Among 9 crystals that contain sodium, I looked for one with an effective hole mass of 1.27 mₑ to within 0.04 mₑ, running PBEsol in FLEUR on one candidate after the other. Earlier calculations already provide the band gap of all candidates:

```
candidate             band gap (eV)
NaCaP (P-62m)                  1.28
NaSrP (P-62m)                  1.26
Na4H3I (Pm-3m)                 2.85
Na3Sb (P6_3/mmc)               0.44
NaGa2TlTe4 (I422)              0.79
Na2Te (antifluorite)           2.03
KNaAl2Te4 (I422)               1.44
Na2CuBr3 (P-3m1)               1.38
Na2Se (antifluorite)           1.99
```

The choice follows a trend seen in earlier results for crystals that contain sodium: those with a larger band gap mostly have a larger effective hole mass as well.

1. The search begins with KNaAl2Te4, which gives 0.53 mₑ.
2. To bring the value up, the next candidate has a larger band gap: Na2Te (2.03 eV). The result is 0.62 mₑ.
3. That is too low, so the next pick has a larger band gap: Na4H3I, with 2.85 eV. It gives 1.28 mₑ.

The value is acceptably close to 1.27 mₑ, which makes this crystal the answer.